The search covers 11 crystals with the half-Heusler structure, with a target band gap of 1.366 eV and a tolerance of 0.050 eV. The band gap of one candidate at a time is calculated with LDA in GPAW 26.7.0.

Previously calculated values of formation energy are as follows.

| candidate | formation energy (eV/atom) |
|---|---|
| HfPdSn | -0.80 |
| TaFeSb | -0.44 |
| CsKO | -1.21 |
| LiHgP | -0.37 |
| HfPdSi | -0.80 |
| HfNiSn | -0.73 |
| VFeSb | -0.35 |
| NiPtSi | -0.22 |
| HfPtSi | -1.04 |
| LiZnAs | -0.52 |
| NbFeSb | -0.50 |

Among crystals with the half-Heusler structure, those with a higher formation energy have mostly had a smaller band gap in earlier results, and the search uses this as a guide. The search starts with CsKO, which gives 1.799 eV. This is above the target, so the next candidate has a higher formation energy: HfPtSi, with a formation energy of -1.04 eV/atom. It gives 1.342 eV. This matches the target within the tolerance, so this crystal is the one sought.